### Finding the biaxial strain in the (100) plane that gives GeSnO4 (I-4m2) the wanted mean nearest-neighbour distance

To find out at which biaxial strain in the (100) plane the mean nearest-neighbour distance of GeSnO4 (I-4m2) equals 1.8842 Å within 0.0020 Å, a series of PBEsol runs was made in Quantum ESPRESSO. The available runs cover -4.5, -3, -1.5 and 0 %, and nothing in between or beyond.

We start at 0 %, which gives 1.9250 Å.

The value so far is too high. Since stretching a crystal usually moves its atoms apart, the next setting to try is −1.5 %, which gives 1.9108 Å.

Drawing a straight line through the last two results puts the target near −4.3 %. The nearest setting we can use is −4.5 %, with a result of 1.8830 Å.

That counts as a match for the target, and the search ends here after three runs.